The task is to find a biaxial strain in the (0001) plane for LuAl2BiO6 (R3). At that biaxial strain in the (0001) plane, the in-plane stress should be 8.8 GPa, within 1.0 GPa. Calculations with SevenNet-0 in SevenNet 0.13.0 answer this. The settings at which a calculation may be performed are restricted to -2.4, -1.2, +1.2 and +2.4 %.

At −2.4 %, the first run yields −10.4 GPa. So far the result was too low. It is known that more stretching needs more tensile stress. That pointed to −1.2 % as the next setting. The run gave −5.1 GPa. A linear estimate puts the target near +1.9 %. The nearest setting available is +2.4 %. There the result is 9.2 GPa. This result is within the tolerance. In total the search used three runs.